Among 12 crystals of space group Pm-3m, we look for one whose shear modulus comes to 64.6 GPa within 8.0 GPa, calculating the shear modulus with MACE-MPA-0 in MACE 0.3.16 for one candidate after another.

The table below gives the volume per atom of every candidate, taken from earlier calculations.

| candidate | volume per atom (Å³) |
|---|---|
| Na3TlTe3 | 36.5 |
| Ti3TaC4 | 10.4 |
| Ba3SnO | 33.2 |
| Cr3InN | 12.1 |
| Co3RuSi8 | 13.5 |
| Ba3GaO | 32.7 |
| Hf3TaC4 | 12.2 |
| Sr4TeS3 | 30.6 |
| Y4Bi3Sb | 31.5 |
| Sr3PbO | 28.0 |
| Mg3CuO4 | 9.6 |
| MgSn3Se4 | 26.2 |

Earlier results for crystals of space group Pm-3m show that those with a larger volume per atom mostly have a lower shear modulus. This guides the choice among the candidates.

Taking Sr3PbO as the first candidate, we obtain a shear modulus of 33.7 GPa. As the last result is too low, we move to MgSn3Se4, whose volume per atom is smaller at 26.2 Å³, and obtain 19.7 GPa. Contrary to the rule of thumb, MgSn3Se4 takes the result further from the target, which shows that the volume per atom is not the only factor at work. We continue the search all the same. Since the result falls short of the target, we turn to a smaller volume per atom and take Co3RuSi8, with 13.5 Å³, which gives 33.5 GPa. This is too low, so a crystal with a smaller volume per atom comes next: Mg3CuO4, whose volume per atom is 9.6 Å³. It gives 97.9 GPa. A linear estimate through the last two points gives a volume per atom of about 11.6 Å³ for the target. The remaining candidate closest to this is Cr3InN, with 12.1 Å³, and the calculation gives 67.1 GPa. That agrees with 64.6 GPa within the tolerance, so this crystal is the one we were looking for.